Finding a match in mean nearest-neighbour distance among crystals of four elements

Here's a search through 13 crystals of four elements for a mean nearest-neighbour distance of 2.51 Å (tolerance 0.03 Å). Each mean nearest-neighbour distance is a PBEsol calculation in SIESTA 5.4.2, done one candidate at a time. Known mean atomic mass for all candidates:

```
candidate,structure,mean atomic mass (u)
BaTi2PbO6,Fm-3m,53.63
Mg4SnSe3S2,R-3m,51.70
Sc3AgAs2Te2,P-4m2,80.97
Si4Ge2SnC,Pm,48.54
MgCdSeS,Pmm2,61.94
Al2RuBiO6,R3,46.00
Na2YS2F,Cmmm,36.33
BaSrI2F2,R-3m,86.12
Ag3Pt3SnSb,Pmm2,143.66
TiWMo2Si8,I-4m2,54.02
ZnGa4CdSe8,C2,77.75
MgZn4SeS4,R3m,49.30
Ge3SnTe2Se2,C2/m,93.72
```

For crystals of four elements, earlier results suggest that those with a higher mean atomic mass mostly have a larger mean nearest-neighbour distance too. That helps narrow down which candidate to try.

1. Ge3SnTe2Se2 comes first, at 2.87 Å.
2. That's too high, so next is a crystal with a lower mean atomic mass: MgCdSeS, at 61.94 u. It gives 2.51 Å.

This crystal fits 2.51 Å, which means the search is over after two runs.